**The thickness of a hydrogen-capped film with (10-10) faces at which SiC (wurtzite) reaches the wanted electron affinity**

I looked for the thickness of a hydrogen-capped film with (10-10) faces at which SiC (wurtzite) has an electron affinity of 1.59 eV, within 0.04 eV. The runs used HSE06@PBE in GPAW. All crystal structures come from an earlier relaxation with r2SCAN. Keep in mind that the settings are limited to 5.3, 8, 10.7 and 13.3 Å.

The first run, at 13.3 Å, gave 1.93 eV.

The first run used a setting at one end of the range, and its value was too high. So only settings on one side are left. Next I tried 8 Å. It gives 1.60 eV. This lies within the tolerance of the target. The search took two runs.